The task is to find which of 10 crystals that contain sulfur has a Young's modulus of 69.23 GPa, within 1.00 GPa. Single-candidate runs with SevenNet-l3i5 in SevenNet 0.13.0 are used. For each candidate, the volume per atom from earlier calculations is as follows.

```
candidate,volume per atom (Å³)
LiAuS2 (P-1),21.596
GaCuHg2S4 (Ama2),22.768
Mg3HgTeS3 (Cm),26.483
Zn7HgS8 (Pm),21.045
Mg2GaAgS4 (Pmn2_1),22.633
Mg3SO2 (P-3m1),12.463
Mg3CuS4 (P-6m2),20.262
Cd2SeS (P4/mmm),22.372
ZnCdHg2S4 (Amm2),25.033
ZnCd5Se5S (Pm),28.136
```

Trend for crystals that contain sulfur from earlier results: larger volume per atom, mostly lower Young's modulus. The search follows this trend.

First, GaCuHg2S4 is calculated, giving 53.48 GPa. The value is below the target. The next candidate, Zn7HgS8, has a smaller volume per atom (21.045 Å³) and gives 69.13 GPa. This is within the tolerance of the target, so this crystal is the one sought.